For SrRuO3 (cubic perovskite), the pressure is varied until the lattice parameter a reaches 3.96 Å within 0.01 Å, with each run calculated by MACE-MPA-0 in MACE 0.3.16. The choice is limited to 0, 2.5, 5, 7.5 and 10 GPa, because runs were possible only at these settings.

The search begins at 7.5 GPa, and the result there is 3.93 Å. Up to this point the value was too low. It is known that pressure usually shortens the lattice parameters, so the search moved to 5 GPa and obtained 3.94 Å. A linear estimate from the last two runs puts the target at about 0.0 GPa, so the next run is at 0 GPa, the nearest setting available. It gives 3.98 Å. From a straight line through the last two runs, the target should be reached near 2.5 GPa. The run at 2.5 GPa, the nearest available setting, gives 3.96 Å. This is within the tolerance, so the search ended after four runs.

For reference, the runs above are listed in the table below in the order they were performed.

| pressure (GPa) | a (Å) |
|---|---|
| 7.5 | 3.93 |
| 5 | 3.94 |
| 0 | 3.98 |
| 2.5 | 3.96 |